# The minimum direct gap of InAlSb2 (R3m) as a function of the biaxial strain in the (0001) plane

At which biaxial strain in the (0001) plane does the minimum direct gap of InAlSb2 (R3m) come to 0.433 eV, within 0.002 eV? This question is answered here with PBEsol calculations in VASP. Only the settings -2, -1, 0, +1 and +2 % were available for the runs.

The search begins at 0 %, where the result is 0.403 eV. Since the value is too low and a single run cannot tell which direction to move in, a second run at -1 % was needed, and it gives 0.433 eV. As this falls within the allowed deviation from 0.433 eV, the search stopped here, having taken two runs in total.